Which of 12 films with (10-11) faces has a minimum direct gap of 1.7 eV, within 0.1 eV? The minimum direct gap is calculated for one candidate at a time with PBE in VASP 6.6.1. Earlier calculations give the mean nearest-neighbour distance of every candidate, as set out in the following table.

```
candidate        crystal structure    film  mean nearest-neighbour distance (Å)
In2O3(10-11)                  R-3c   9.2 Å                                2.087
In2S3(10-11)                  R-3c   5.5 Å                                2.472
BaAg2S2(10-11)               P-3m1  13.5 Å                                2.649
ZnSnO3(10-11)                  R-3   8.8 Å                                2.010
CaZn2As2(10-11)              P-3m1   6.4 Å                                2.546
Rb2O(10-11)                   R-3m  18.2 Å                                2.744
Sb(10-11)                     R-3m   3.6 Å                                2.989
LiNbO3(10-11)                  R-3   8.7 Å                                1.890
Al4C3(10-11)                  R-3m   5.8 Å                                1.938
Ga2O3(10-11)                  R-3c   4.2 Å                                1.820
NaSbO3(10-11)                  R-3   9.0 Å                                2.046
MgAl2C2(10-11)               P-3m1   7.9 Å                                2.084
```

The choice is guided by earlier results for films with (10-11) faces, in which a larger mean nearest-neighbour distance is mostly accompanied by a smaller minimum direct gap. The first candidate is In2O3(10-11), with a minimum direct gap of 0.9 eV. With the result below the target, Ga2O3(10-11) follows, having a mean nearest-neighbour distance of 1.820 Å, which is smaller. Its result is 2.3 eV. A straight line through the last two results puts the target at a mean nearest-neighbour distance of about 1.934 Å. Of the candidates left, Al4C3(10-11) comes nearest (1.938 Å), and it gives 1.7 eV. The result falls within the tolerance of the target, so this is the crystal being sought.